# Tuning the density of CoPd (R-3m) through the strain along [0001] under uniaxial stress

To find the strain along [0001] under uniaxial stress at which CoPd (R-3m) attains a density of 10.236 g/cm³, within 0.006 g/cm³, we performed a series of PBE calculations with VASP. Since runs are possible only at 0, +0.75, +1.5 and +2.25 %, the answer is restricted to these values.

The search started from 0 %, which gives a value of 10.275 g/cm³. It is known that stretching a crystal usually lowers its density. As the current result was too high, this pointed to +1.5 % as the next setting, and the run there gave 10.191 g/cm³. Drawing a straight line through the last two points suggests that the target is reached at roughly +0.70 %. At the nearest available setting, +0.75 %, the calculation yields 10.233 g/cm³. The result is thus within the tolerance, and the search concluded after three runs in total.